## Search among crystals of space group P-3m1 that contain carbon by longitudinal speed of sound

This section searches 8 crystals of space group P-3m1 that contain carbon for one with a longitudinal speed of sound of 6.54 km/s, within 0.10 km/s, calculating one candidate at a time with PET-OMat-S in UPET. The following table lists the known mean atomic mass of every candidate.

```
candidate,mean atomic mass (u)
Hf8Al4CN3,99.4
Ta2WC3,97.0
Zr2HfCN2,66.8
HfNb2CN2,67.4
HfTi2C3,51.7
Hf2TaC3,95.7
HfTaAlC,99.6
ZrNbC2,52.0
```

Among crystals of space group P-3m1 that contain carbon, a higher mean atomic mass has mostly gone with a lower longitudinal speed of sound in earlier results, and the search uses this as a guide. For HfTi2C3, the first candidate, the result is 7.67 km/s. Too high. Moving to a higher mean atomic mass, the next choice is HfNb2CN2 (67.4 u), which yields 6.40 km/s. Next is Zr2HfCN2, with a mean atomic mass of 66.8 u, closest among the remaining candidates to the estimate of 65.7 u from a straight line through the last two results. It gives 6.89 km/s. No untried candidate has a mean atomic mass between 66.8 u and 67.4 u, which is where the results and the search rule place the wanted crystal. The search therefore stops here. Of the crystals computed, HfNb2CN2 came closest, with 6.40 km/s.